This entry searches 11 crystals of three elements for one with a maximum zone-centre phonon frequency without LO shift of 664.4 cm⁻¹, within 20.0 cm⁻¹. Each candidate is calculated in turn with CHGNet 0.3.0 in the chgnet package. Earlier calculations already give the bulk modulus for every candidate, as listed here.

| candidate | structure | bulk modulus (GPa) |
|---|---|---|
| ZrWO4 | P2/c | 134.55 |
| W2SnO8 | Cmmm | 235.91 |
| CdNiO2 | R-3m | 117.63 |
| NiCuO4 | Imma | 61.88 |
| WGeO5 | Pmma | 211.35 |
| FeSbO3 | R3c | 67.31 |
| MgCoF4 | Cmmm | 68.13 |
| CsGeBr3 | cubic perovskite | 20.70 |
| MgTiO3 | Imma | 183.21 |
| Cr3NiO6 | R3 | 137.32 |
| Fe3AsO7 | R3m | 89.90 |

Earlier results for crystals of three elements show that those with a higher bulk modulus mostly have a higher maximum zone-centre phonon frequency without LO shift, which helps guide the choice. A first calculation for Cr3NiO6 yields a maximum zone-centre phonon frequency without LO shift of 427.9 cm⁻¹. That is below the target. Next comes MgTiO3, with a higher bulk modulus of 183.21 GPa, and it gives 678.4 cm⁻¹. This crystal is within the tolerance, and the search is complete.